Question: at which pressure does the volume per atom of PbAsO3 (Fm-3m) reach 11.83 Å³, within 0.03 Å³? Calculations with PBEsol in VASP answer it. The set of possible settings is fixed. It consists of 0, 2, 4 and 8 GPa.

A first calculation at 0 GPa yields 12.37 Å³. Because pressure lowers the volume per atom and the current value is too high, the next setting to try is 2 GPa. This yields 12.23 Å³. The last two runs define a straight line. It hits the target near 7.7 GPa. The run at 8 GPa, the nearest setting, gives 11.84 Å³. The result is close enough to the target 11.83 Å³. No further run is needed.